Search among crystals that contain tellurium for a target band gap

Target: a band gap of 1.34 eV (within 0.05 eV) among 12 crystals that contain tellurium. Candidates are calculated one at a time with PBEsol using VASP. Earlier calculations provide the formation energy for all candidates, as shown here.

| candidate | formation energy (eV/atom) |
|---|---|
| MgCd2HgTe4 (Pm) | -0.4240 |
| MgPb4Te3Se2 (I-4m2) | -0.3391 |
| Li3SbTe3S (R3m) | -0.5101 |
| Cd4Te3Se (P3m1) | -0.4088 |
| BaFeTeS (Pmm2) | -0.8853 |
| VBiTe4 (C2/m) | -0.1027 |
| WMoTeO9 (P3m1) | -1.6742 |
| HgCdTe2 (R3m) | -0.2589 |
| SnSb2Te4 (I-4m2) | -0.0701 |
| ZnPb6Te7 (R-3m) | -0.3226 |
| K3NaTe2O8 (P-3m1) | -1.4302 |
| ZnCdCu4Pb2Te8 (Amm2) | -0.1194 |

In earlier results for crystals that contain tellurium, those whose formation energy is higher mostly have a smaller band gap. The selection follows this rule, restricted to crystals that contain tellurium.

1. Starting with ZnPb6Te7, the calculated band gap is 0.20 eV.
2. Too low: the search moves to a lower formation energy, choosing BaFeTeS (-0.8853 eV/atom). The result is 0.00 eV.
3. BaFeTeS goes against the expected trend and lands further from the target. The formation energy alone does not decide, and the search goes on. The next candidate, WMoTeO9, has a lower formation energy of -1.6742 eV/atom and gives 1.34 eV.

The value lies within the tolerance, so this crystal is the answer to the search.